The task is to find the pressure that brings the density of ScGaS3 (P3m1) to 3.38 g/cm³ within 0.01 g/cm³. I use PBE+D3(BJ) in VASP for each run. I can only carry out calculations at 0, 0.5, 1 and 1.5 GPa and at no other setting.

At 1.5 GPa I obtain 3.45 g/cm³. With the value too high, I use the fact that pressure raises the density and pick 0.5 GPa next. This gives 3.38 g/cm³. With this I have met the target of 3.38 g/cm³ after two runs.